A target effective electron mass among crystals of four elements

Which of 12 crystals of four elements has an effective electron mass of 0.36 mₑ, to within 0.03 mₑ? We calculate the effective electron mass with PBE in CP2K 2026.2, one candidate at a time. Before these calculations, the structures were relaxed using r2SCAN, which is not the method used for the values here.

Earlier calculations give the following values of band gap for the candidates.

```json
[
  {"candidate": "Sr2NbBiO6", "structure": "Amm2", "band gap (eV)": 3.34},
  {"candidate": "Mg2Zn3CdO6", "structure": "Cm", "band gap (eV)": 1.04},
  {"candidate": "BaCaTi2O6", "structure": "Amm2", "band gap (eV)": 2.04},
  {"candidate": "LiScAg2Cl6", "structure": "Fm-3m", "band gap (eV)": 1.64},
  {"candidate": "LaY5Al2O12", "structure": "Cm", "band gap (eV)": 4.47},
  {"candidate": "CaZrIn2O6", "structure": "R32", "band gap (eV)": 2.69},
  {"candidate": "NaLaHf2O6", "structure": "I-42m", "band gap (eV)": 4.08},
  {"candidate": "La2Y2Al2O9", "structure": "P3m1", "band gap (eV)": 1.93},
  {"candidate": "BaSrHf2O6", "structure": "P4/mmm", "band gap (eV)": 3.68},
  {"candidate": "La2YAl3O9", "structure": "P-3m1", "band gap (eV)": 3.15},
  {"candidate": "MgZnCdO3", "structure": "Cm", "band gap (eV)": 0.82},
  {"candidate": "Mg3Zn2Cd3S8", "structure": "Pm", "band gap (eV)": 1.87}
]
```

We choose with a rule drawn from earlier results for crystals of four elements: a larger band gap mostly means a larger effective electron mass. Our first choice is La2YAl3O9. Its effective electron mass is 0.45 mₑ. The result lies above the target. We therefore move to CaZrIn2O6, with a smaller band gap of 2.69 eV, and obtain 0.47 mₑ. Here the rule of thumb fails, since CaZrIn2O6 moves the result away from the target. We bear in mind that the band gap is not all that counts and continue. To bring the value down, we pick BaCaTi2O6, whose band gap of 2.04 eV is smaller. This yields 0.67 mₑ. The result for BaCaTi2O6 moved away from the target, against the rule of thumb, so the band gap is evidently not all that counts. We continue the search. To bring the value down, we pick LiScAg2Cl6, whose band gap of 1.64 eV is smaller. This yields 0.35 mₑ. The search is therefore over: this crystal meets the requirement.